## Finding the pressure that gives TiPbN2 (R-3m) a chosen change in volume per atom

For TiPbN2 (R-3m), we search for the pressure that brings the change in volume per atom to −2.52 %, accepting any result within 0.20 %. All runs use PET-OMat-S in UPET 0.3.1. Runs are available at 2, 4, 6 and 8 GPa and at no other settings.

We begin at 2 GPa and obtain −1.32 %. With the first run at a limit of the range and its value too high, the remaining choices all lie on one side. The run at 6 GPa yields −3.70 %. Fitting a straight line through the last two runs, we expect the target near 4.0 GPa. The closest setting available is 4 GPa, and there the result is −2.55 %. With this result inside the tolerance, we stop after three runs.